Which of 10 films with (001) faces has an ionisation energy of 4.0 eV, within 0.1 eV? This was determined by calculating the ionisation energy of one candidate at a time in VASP with PBE. The crystal structures had been relaxed beforehand with PBEsol, a different method from the one used here. From earlier calculations, band gap is available for every candidate and is given in the table below.

\begin{tabular}{lrrr}
\hline
candidate & crystal structure & film & band gap (eV) \\
\hline
PbS(001) & rock salt & 17.7 Å & 1.0 \\
TiSiO4(001) & P2\_1 & 4.8 Å & 0.9 \\
GeTe(001) & rock salt & 10.7 Å & 0.5 \\
SnTe(001) & rock salt & 9.4 Å & 0.2 \\
SnSO(001) & P2\_13 & 5.7 Å & 0.6 \\
MgGeO3(001) & C2/c & 10.2 Å & 2.5 \\
NaCl(001) & – & 14 Å, Na at the surface & 5.1 \\
Ge2SnO6(001) & C2/c & 8.0 Å & 1.1 \\
HfTiO4(001) & P2/c & 5.0 Å & 2.9 \\
SiGe(001) & C2/c & 13.9 Å, H-capped & 1.0 \\
\hline
\end{tabular}

Since earlier results for films with (001) faces show that a higher ionisation energy is mostly found together with a larger band gap, the candidates were chosen accordingly. The search begins with SnSO(001). Its ionisation energy comes out as 6.0 eV. Too high a value is obtained, so the search moves to a smaller band gap. SnTe(001), at 0.2 eV, gives 4.0 eV. The target is met by SnTe(001), which gives 4.0 eV. In total, two runs were needed.